**Which of the crystals of three elements has the wanted elastic constant C12?**

We search 15 crystals of three elements for an elastic constant C12 of 175.6 GPa, within 5.0 GPa, calculating one candidate after another with PBE as implemented in VASP 6.6.1.

Each candidate's volume per atom has been calculated before, and the values are gathered here.

\begin{tabular}{lr}
\hline
candidate & volume per atom (Å³) \\
\hline
NaAgO (P4/mmm) & 16.276 \\
HfMoN2 (P-3m1) & 11.003 \\
Hf3NbN4 (Pm-3m) & 11.444 \\
Ti3GaN4 (Pm-3m) & 9.765 \\
MoSiC2 (P-4m2) & 11.868 \\
SiGe5N8 (F-43m) & 9.937 \\
Ga2SbP (P-4m2) & 25.189 \\
MgGa2P2 (P6\_3/mmc) & 19.692 \\
GeCO4 (F-43m) & 15.248 \\
LiCd2Ru (Heusler) & 17.137 \\
Al3As2N (I-4m2) & 18.171 \\
Yb2SO (P4/mmm) & 18.455 \\
V4CN3 (Pm-3m) & 8.794 \\
LiGa2Ru (Heusler) & 13.961 \\
Ni2SeS (P-6m2) & 14.458 \\
\hline
\end{tabular}

The choice is guided by earlier results for crystals of three elements: those whose volume per atom is larger mostly have an elastic constant C12 that is lower. The first candidate is MgGa2P2, with an elastic constant C12 of 37.5 GPa. Too low, so a smaller volume per atom is called for. The next choice is V4CN3, at 8.794 Å³, and it yields 176.9 GPa. It therefore matches the target of 175.6 GPa, and the search is complete.